**Sifting through crystals of space group R3c for a given formation energy**

There are 11 crystals of space group R3c to choose from, and the target is a formation energy of -1.52 eV/atom, within 0.08 eV/atom. Each candidate gets its own PBE calculation in Quantum ESPRESSO 7.5.

Each candidate's volume per atom has been calculated before, and the values are listed below.

| candidate | volume per atom (Å³) |
|---|---|
| VIrO3 | 10.675 |
| LaBiO3 | 17.666 |
| YScO3 | 13.079 |
| Ag3PSe3 | 24.594 |
| RuBiO3 | 12.336 |
| LiNbSe3 | 22.428 |
| TiCrO3 | 10.098 |
| TiCrS3 | 17.078 |
| ScCrO3 | 10.754 |
| TiCrSe3 | 20.228 |
| VRuO3 | 10.081 |

Among crystals of space group R3c, a larger volume per atom has mostly gone together with a higher formation energy in earlier results, and that pattern guides the search.

A calculation for VIrO3 opens the search and yields -1.29 eV/atom. Too high, then. Next is VRuO3, whose volume per atom of 10.081 Å³ is smaller, and it yields -1.57 eV/atom. That meets the target: VRuO3 gives -1.57 eV/atom, after two runs in all.